Step by step: reaching a chosen density in Ga4InSb3P2 (R3m) by changing the biaxial strain in the (0001) plane

At which biaxial strain in the (0001) plane does the density of Ga4InSb3P2 (R3m) reach 4.98 g/cm³, within 0.01 g/cm³? We answer this with calculations using PET-OMat-S in UPET. Runs are available at -1.5, -0.75, 0, +0.75 and +1.5 % and at no other settings.

We start at +0.75 % and get 4.92 g/cm³.
It helps to recall that stretching a crystal usually lowers its density. With the value too low, this points us toward -0.75 %, which gives 5.03 g/cm³.
The straight line through our last two points crosses the target near -0.07 %. Running at 0 %, the closest setting, gives 4.98 g/cm³.
This lies within the tolerance, so we are done.